Target: a mean nearest-neighbour distance of 2.870 Å within 0.002 Å for Ag (P6_3/mmc). Variable: shear strain between [0001] and [11-20]. Calculations: r2SCAN, VASP. Only the settings 0, +1.5, +3 and +4.5 % are available for calculation.

First run, at +1.5 %: 2.887 Å.

The value is too high. One run does not give the direction, so a second run follows at +4.5 %: 2.856 Å.

The linear estimate is about +3.1 %, and the nearest setting available is +3 %. It gives 2.871 Å.

That meets the target of 2.870 Å within the tolerance, so no further run is needed.

Each run described above appears below, listed in the order it was made.

\begin{tabular}{lr}
\hline
strain (\%) & mean nearest-neighbour distance (Å) \\
\hline
1.5 & 2.887 \\
4.5 & 2.856 \\
3 & 2.871 \\
\hline
\end{tabular}